Mean nearest-neighbour distance of W3MoO12 (I4mm) as a function of strain along [100] under uniaxial stress

Target: a mean nearest-neighbour distance of 1.8316 Å for W3MoO12 (I4mm), within 0.0010 Å. Setting: strain along [100] under uniaxial stress. Method: PET-OMAD-S in UPET. The available settings are limited to -2.4, -1.2, 0, +1.2 and +2.4 %.

Run one is at 0 % and comes out at 1.8251 Å.

So far the result is too low, and stretching a crystal usually moves its atoms apart. That points to +2.4 %, and the run there gives 1.8390 Å.

Using a straight line through the two latest runs, the estimate is about +1.1 %. The nearest setting available is +1.2 %. Result: 1.8321 Å.

Close enough to 1.8316 Å, so no further runs are needed.